Selecting from tin-doped crystals by substitution energy

The search covers 11 tin-doped crystals and seeks a substitution energy of 1.59 eV, within 0.20 eV, using r2SCAN in the unnamed plane-wave code for one candidate after another. For each candidate, the distance to the site's neighbours is already known from earlier calculations:

| candidate | crystal structure | defect | mean distance to neighbours (Å) |
|---|---|---|---|
| Si5Ge3C2 | Cm | Sn-doped, cell of 30 atoms | 2.4638 |
| GaInAs2 | R3m | Sn-doped, cell of 28 atoms | 2.7036 |
| Th3Tl5 | Cmcm | Sn-doped, cell of 32 atoms | 3.3049 |
| ZrO2 | P2_1/c | Sn-doped, cell of 24 atoms | 2.1613 |
| Al6Ge5 | R-3c | Sn-doped, cell of 44 atoms | 2.7743 |
| NbAlRu2 | Heusler | Sn-doped, cell of 32 atoms | 2.7179 |
| NbGa2SbO8 | Cm | Sn-doped, cell of 48 atoms | 2.0551 |
| ZnGeSb2 | I-42d | Sn-doped, cell of 32 atoms | 2.6319 |
| Nb2WSi3C6 | P3m1 | Sn-doped, cell of 48 atoms | 2.3491 |
| TaMoN2 | P-6 | Sn-doped, cell of 36 atoms | 2.2526 |
| Sc4In3N7 | C2/m | Sn-doped, cell of 28 atoms | 2.2320 |

The search relies on a trend from earlier results for tin-doped crystals: where the distance to the site's neighbours is larger, the substitution energy is mostly lower.

The first candidate is Sn-doped ZrO2. Its substitution energy is 6.16 eV. Too high. A candidate with a larger distance to the site's neighbours follows, namely Sn-doped Al6Ge5 at 2.7743 Å, and yields 1.08 eV. By a linear estimate, the target corresponds to a distance to the site's neighbours of about 2.7128 Å. Of the candidates left, Sn-doped NbAlRu2 with 2.7179 Å comes closest and returns 1.72 eV. With this match, the search concludes after three runs.